Suppose we need the density of AlGaO3 (R3m) to be 4.95 g/cm³, to within 0.01 g/cm³. At which biaxial strain in the (0001) plane does that happen? Calculations with PBEsol in VASP 6.6.1 can tell us. Keep in mind that runs can only be done at the following settings: -2, -1, 0, +1 and +2 %.

To begin, a run at +1 % yields 4.88 g/cm³. So far the value is too low. Since stretching a crystal usually lowers its density, the next setting should lie on the side this points to, so we try -1 %. It gives 5.03 g/cm³. A straight line through the last two runs reaches the target at about +0.1 %. The nearest available setting is 0 %, which gives 4.95 g/cm³. This result is close enough to the target of 4.95 g/cm³, and the search stops here after three runs.

Here is a summary of all the runs, arranged in the order in which they were performed.

| strain (%) | density (g/cm³) |
|---|---|
| 1 | 4.88 |
| -1 | 5.03 |
| 0 | 4.95 |